Target: a density of 3.726 g/cm³ for AlGa2InP4 (Pm), within 0.004 g/cm³. Variable: biaxial strain in the (010) plane. Method: PBE in Quantum ESPRESSO. The settings at which a run can be performed are 0, +0.5, +1 and +1.5 %, and no intermediate values are available.

A first calculation at 0 % gives 3.782 g/cm³. +1 % is chosen next because the value so far is too high and stretching a crystal usually lowers its density. It gives 3.728 g/cm³. This is within the tolerance of the target, and the search stops after two runs.